This page records a search among 11 crystals of three elements for a band gap of 2.12 eV (tolerance 0.10 eV). Each candidate was calculated individually with LAK as implemented in VASP 6.6.1.

Values of the formation energy from earlier calculations are available for all candidates and are shown in the table.

```
candidate	formation energy (eV/atom)
PbZrO3 (cubic perovskite)	-2.81
VSiC2 (P3m1)	-0.10
BeTeO4 (I-4)	-1.58
NbIr6Mo (P-6m2)	-0.53
HfTaSi2 (Pmmm)	-0.23
TaWC2 (Pmm2)	-0.14
Al8Pt3Ru5 (Pm-3m)	-0.98
Be4Se3S (P-43m)	-0.94
NbAlFe2 (Heusler)	-0.04
Zn2SeS (P-4m2)	-1.01
K2SnBr6 (P4/mnc)	-1.51
```

In earlier results for crystals of three elements, crystals with a higher formation energy have mostly shown a smaller band gap. This observation is used to choose among the candidates. The value obtained for VSiC2, the starting candidate, is 0.00 eV. The value lies below the target. K2SnBr6, whose formation energy is lower at -1.51 eV/atom, is therefore calculated next and gives 2.17 eV. This crystal meets the target within the tolerance and is the one sought.